The question is which of 9 crystals that contain lead reaches a minimum direct gap of 3.360 eV, within 0.200 eV. I compute the candidates one by one with HSE06 in VASP. Before these calculations, the structures were relaxed with r2SCAN. I already have the mean atomic mass for every candidate, as listed here.

| candidate | mean atomic mass (u) |
|---|---|
| BeAg2PbSe4 (I-4) | 93.48 |
| Nb2SnPb3O9 (Pm) | 71.34 |
| Pb8Te4SeS3 (R-3m) | 146.45 |
| SiPb6O8 (F-43m) | 93.29 |
| CaZr2PbO6 (P4/mmm) | 52.57 |
| Ti2SnPb3O9 (Pm) | 65.34 |
| Sc2PbB2O7 (R32) | 35.89 |
| Ba2ZrPbO6 (Fm-3m) | 66.91 |
| BaZr2PbO6 (P4/mmm) | 62.30 |

In earlier results for crystals that contain lead, the minimum direct gap mostly falls as the mean atomic mass rises, so a higher mean atomic mass points to a smaller minimum direct gap. I picked candidates on that basis.

I start with Ba2ZrPbO6, whose minimum direct gap comes out at 3.894 eV.

To bring the value down, I pick SiPb6O8, with a higher mean atomic mass (93.29 u), and get 3.425 eV.

So this crystal is the one I was looking for, found after two runs.